**Matching a set value of density in a screen of crystals of space group P6_3/mmc**

It was to be determined which of 11 crystals of space group P6_3/mmc has a density of 6.684 g/cm³ within 0.600 g/cm³. Candidates were calculated one after the other using VASP at the revPBE level.

The mean atomic mass, already known for each candidate, is listed in the following table.

```
candidate  mean atomic mass (u)
Cd                       112.41
Mn                        54.94
Ta                       180.95
Cs                       132.91
Na3Bi                     69.49
Mg                        24.30
Pb                       207.20
B                         10.81
Ir                       192.22
As                        74.92
Hf                       178.49
```

Among crystals of space group P6_3/mmc, a higher mean atomic mass has mostly been found together with a higher density in earlier results. The choice of the next candidate is guided by this.

1. The calculations began with Mg, whose density came out as 1.708 g/cm³.
2. A result below the target was obtained, so As was selected, having a higher mean atomic mass of 74.92 u. The calculation gave 6.347 g/cm³.

This crystal meets the tolerance and is recorded as the result of the search, which required two runs.